Among 12 crystals that contain vanadium, a crystal with a density within 0.3 g/cm³ of 7.4 g/cm³ is sought. Each candidate is calculated in turn with PBE, using GPAW.

For all candidates, the mean atomic mass is known in advance:

| candidate | mean atomic mass (u) |
|---|---|
| HfV (CsCl type) | 114.7 |
| V2ZnCdO7 (C2) | 35.6 |
| V2RuRe (Heusler) | 97.3 |
| NbVSiC (P4/mmm) | 46.0 |
| Ta3V3GaGe (R3) | 104.8 |
| V2O (C222) | 39.3 |
| VReSi4 (C2/m) | 58.2 |
| Ta4NbVC2N4 (P3m1) | 79.0 |
| Ta2NbVO10 (Amm2) | 47.6 |
| NbVCO (R3m) | 43.0 |
| CsRbVF6 (F-43m) | 42.6 |
| VGaSiC (P3m1) | 40.2 |

Earlier results for crystals that contain vanadium show that those with a higher mean atomic mass mostly have a higher density. This trend guides the choice of candidates. We start with Ta3V3GaGe, which gives 11.1 g/cm³. The value is too high, so we turn to Ta4NbVC2N4, whose mean atomic mass is lower at 79.0 u. Its result is 12.1 g/cm³. Ta4NbVC2N4 does not follow the expected trend: its result moved away from the target. Other factors besides the mean atomic mass matter, and further candidates are calculated. Being above the target, this calls for a lower mean atomic mass. V2O, at 39.3 u, gives 5.8 g/cm³. From a straight line through the two latest results, the target corresponds to a mean atomic mass of roughly 49.4 u. Among the remaining crystals, Ta2NbVO10 (47.6 u) is closest. Its result is 4.7 g/cm³. Against the rule of thumb, the value for Ta2NbVO10 departs from the target. The mean atomic mass is therefore only a partial guide, and the search continues. Being below the target, this calls for a higher mean atomic mass. VReSi4, at 58.2 u, gives 7.5 g/cm³. With a result inside the tolerance, this is the crystal sought, found after five runs.